The question is which of 13 crystals of three elements has a band gap of 4.00 eV, within 0.30 eV. I calculated the band gap one candidate at a time with HSE06 in VASP 6.6.1. The structures were relaxed beforehand with r2SCAN, not with the method used for these values. I started from the mean atomic mass, which is known for all candidates:

```
candidate          mean atomic mass (u)
Ga4Bi3Sb (P-43m)                  128.4
ZrHf3O8 (Pmmm)                     62.9
Ca4ClF7 (Pm)                       27.4
VW3O8 (Cmmm)                       60.9
InAlN2 (P-4m2)                     42.5
Si3Ge3N8 (P31c)                    29.6
AlGa5Sb6 (P3m1)                    92.2
HfPbO3 (P6_3/mmc)                  86.7
Hf2PbC (P6_3/mmc)                 144.0
LaLuO3 (R-3c)                      72.4
ScAlO3 (R32)                       24.0
LaYO3 (R-3c)                       55.2
Zn2As2O7 (C2/m)                    35.7
```

I chose the next candidate using a trend from earlier results: for crystals of three elements, a higher mean atomic mass mostly means a smaller band gap.

I started with VW3O8, which gives 0.00 eV.

To bring the value up, ScAlO3 is chosen for its lower mean atomic mass (24.0 u). Result: 6.31 eV.

Linearly, the last two results point to a mean atomic mass of about 37.5 u. The nearest remaining crystal is Zn2As2O7 with 35.7 u. It comes out at 4.03 eV.

This crystal is the one I was searching for.